# Finding a crystal with a given mean nearest-neighbour distance among crystals of three elements

This study searches among 17 crystals of three elements for one with a mean nearest-neighbour distance of 1.9046 Å, to within 0.0400 Å, calculating candidates one by one with PET-MAD-S 1.6 in UPET 0.3.1.

The table below gives the known mean atomic mass of every candidate.

```
candidate         structure  mean atomic mass (u)
AlCuS2                I-42d                  38.7
Mg2ZrO4                Imma                  29.1
HfPtSi                 Pnma                 133.9
Sr2AgPt                 R3m                 119.5
CuAuPt2             Heusler                 162.7
Mg3CdTe4              P-4m2                  87.0
BaTiO3     cubic perovskite                  46.6
Si4GeC5                P3m1                  24.5
Na2In2S3               C2/m                  53.1
Zr2Si3Ge5               R3m                  63.0
HfSiO4                F-43m                  45.1
Hf4WC5                 Immm                  95.8
MoTe3O12             P4/mmm                  41.9
Al2MoB2                Imm2                  34.3
NbAlN                P4/nmm                  44.6
B5Sb2N3                 R3m                  34.0
CdPbTe2                P3m1                 143.7
```

Previous work on crystals of three elements indicates that a higher mean atomic mass usually accompanies a larger mean nearest-neighbour distance. This relation helps decide which candidate to try next.

Starting with HfPtSi, we obtain 2.5513 Å. The result lies above the target, so the next choice is Zr2Si3Ge5, with a lower mean atomic mass of 63.0 u. This gives 2.4586 Å. To bring the value down toward the target, we move to a lower mean atomic mass with Si4GeC5, whose mean atomic mass is 24.5 u. Its result is 1.8946 Å. The result falls within the tolerance, so this crystal is the one sought, found after three runs.